At which strain along [110] under uniaxial stress does the density of NbC (rock salt) reach 7.888 g/cm³, within 0.010 g/cm³? We answer this with calculations using PBEsol in VASP 6.6.1. Only the settings -1.2, 0, +1.2 and +2.4 % can be used for the runs, so we have to pick from this list.

For a start, we try 0 %, which gives 7.918 g/cm³. Our result is too high, so we need to move the setting. We know that stretching a crystal usually lowers its density. That points us to +2.4 %, which gives 7.820 g/cm³.

Following a straight line through the last two runs, the target should be at about +0.7 %. So we try +1.2 %, the nearest available setting, and get 7.869 g/cm³. Between 0 % and +1.2 % there are no other settings to try, and the target of 7.888 g/cm³ falls between their results. Neither result is within the tolerance, though. The best we have is +1.2 %, at 7.869 g/cm³. A straight-line estimate puts the target at about +0.7 %.